The task is to find, among 12 crystals of three elements, a crystal with a formation energy of -1.4384 eV/atom, give or take 0.0800 eV/atom. Calculations with PBEsol, carried out in SIESTA, are made for one candidate after another.

The following table gives the known mean atomic mass of each candidate.

\begin{tabular}{lrr}
\hline
candidate & structure & mean atomic mass (u) \\
\hline
Cu4IBr3 & P-43m & 78 \\
ZrTi4N5 & Immm & 35 \\
LaAu2B2 & I4/mmm & 111 \\
Hf3C2N & I4/mmm & 96 \\
Ti3Mo2N5 & I4/mmm & 41 \\
ScBiO3 & R32 & 60 \\
Sc2GaN3 & P-3m1 & 34 \\
Ta2MoC3 & C2/m & 82 \\
Ga5As4P & R3m & 68 \\
MnFe2Co & P4/mmm & 56 \\
NiPdAs & P-62m & 80 \\
SnSiO4 & P6\_3mc & 35 \\
\hline
\end{tabular}

The choice of candidates is guided by what earlier results show for crystals of three elements, namely that those with a higher mean atomic mass mostly have a higher formation energy.

We start with SnSiO4, for which the calculation gives -1.8575 eV/atom.

That result is too low, so a crystal with a higher mean atomic mass comes next: MnFe2Co, whose mean atomic mass is 56 u. It gives 0.0539 eV/atom.

A linear estimate from the last two results places the target at a mean atomic mass of roughly 40 u. Among those left, Ti3Mo2N5, with 41 u, is nearest, and its result is -1.5169 eV/atom.

This is within the tolerance around the target of -1.4384 eV/atom, so the crystal sought has been found.